In4AsP3 (Amm2): finding the share of In replaced by Al for a given volume per atom

Search for the share of In replaced by Al that brings the volume per atom of In4AsP3 (Amm2) to 22.002 Å³, within 0.300 Å³. The values are calculated with PBEsol in VASP 6.6.1. The set of possible settings is fixed. It consists of 0, 25, 50, 75 and 100 %.

At 25 %, the first run gives 24.712 Å³.

Too high. A single run cannot tell which way to go. The next run is at 0 %: 26.084 Å³.

The last two runs define a straight line. It hits the target near 74 %. The run at 75 %, the nearest setting, gives 22.193 Å³.

That meets the tolerance, and the search stops after three runs.

The runs described so far are listed below in order.

```
share replaced (%)  volume per atom (Å³)
25                                24.712
0                                 26.084
75                                22.193
```